Setting the volume per atom of TiTaSi2 (R-3m) by variation of biaxial strain in the (0001) plane

For TiTaSi2 (R-3m), the biaxial strain in the (0001) plane was sought at which the volume per atom equalled 16.516 Å³ to within 0.010 Å³. The volume per atom was calculated with PET-OMat-S using UPET. No settings other than -3, -2, -1 and 0 % could be used for the runs.

At 0 %, the initial calculation yielded 16.769 Å³. The current value was too high, and because stretching a crystal usually gives it more volume, the search turned to the side this implied. At −1 % the result was 16.703 Å³.

A linear estimate put the target at approximately −3.8 %. The closest setting that could be used was −3 %, where the result was 16.510 Å³. This value satisfied the tolerance set for the target, and the search finished after three runs in total.